Tuning the minimum direct gap of TeSe5 (C2) by changing the biaxial strain in the (010) plane

Using PBE+D3(BJ) in VASP, we will search for the biaxial strain in the (010) plane at which the minimum direct gap of TeSe5 (C2) comes to 0.205 eV, allowing a deviation of 0.010 eV. For this question, the allowed settings are -1.5, 0, +1.5 and +3 %. A run at any other setting is not possible.

At 0 %, the first run comes out at 0.375 eV. Too high so far. One run is not enough to tell the direction, so the next calculation is at +1.5 %, giving 0.276 eV. From the last two runs, a linear estimate puts the target at roughly +2.6 %. We take +3 %, the nearest available setting, and obtain 0.201 eV. Here the result matches the target of 0.205 eV within the tolerance, and the search ends.

For reference, here are all the runs from this walkthrough, listed in the order they were carried out.

| strain (%) | minimum direct gap (eV) |
|---|---|
| 0 | 0.375 |
| 1.5 | 0.276 |
| 3 | 0.201 |